The question here is at which biaxial strain in the (001) plane the density of PbTe (rock salt) reaches 8.188 g/cm³, within 0.020 g/cm³. We answer it with calculations using PBEsol in VASP 6.6.1. Keep in mind that runs exist for 0, +0.5, +1 and +1.5 % only.

The search begins with a run at 0 %. The result is 8.312 g/cm³. At this point the result is too high. It is known that stretching a crystal usually lowers its density. The search therefore continues with +0.5 %, and the value becomes 8.232 g/cm³. A straight line through the last two runs reaches the target at about +0.77 %. The nearest setting available is +1 %, which gives 8.154 g/cm³. The target of 8.188 g/cm³ lies between the results for +0.5 % and +1 %, two neighbouring settings, and neither comes close enough. The best available is +1 % at 8.154 g/cm³. Interpolating linearly between them puts the target at roughly +0.78 %.